**Which of the crystals of space group I-4 meets a target band gap?**

From a pool of 12 crystals of space group I-4, one candidate at a time is calculated with r2SCAN in GPAW 26.7.0, with the goal of finding a band gap of 2.852 eV to within 0.200 eV. The table below gives the formation energy of each candidate, taken from previous calculations.

| candidate | formation energy (eV/atom) |
|---|---|
| BPS4 | -0.37 |
| SrMgZrSnO6 | -2.80 |
| LaScNb2O8 | -3.36 |
| BeAg2SnSe4 | -0.45 |
| Cd5Te4Se | -0.60 |
| BeHgSn2As4 | -0.14 |
| LiAl2AgTe4 | -0.65 |
| TiSnSe4 | -0.71 |
| CuAgHgSnTe4 | -0.20 |
| InAgAuBSe4 | -0.25 |
| Al4As2PN | -0.76 |
| MgZn4S5 | -1.13 |

Earlier results for crystals of space group I-4 indicate that those with a higher formation energy mostly have a smaller band gap, and this trend guides the choice of candidates. The first candidate, Al4As2PN, gives a band gap of 1.310 eV. As this falls short of the target, a crystal with a lower formation energy is chosen next: MgZn4S5, with -1.13 eV/atom, which gives 2.970 eV. This crystal therefore meets the criterion of 2.852 eV, and the search concludes after two runs.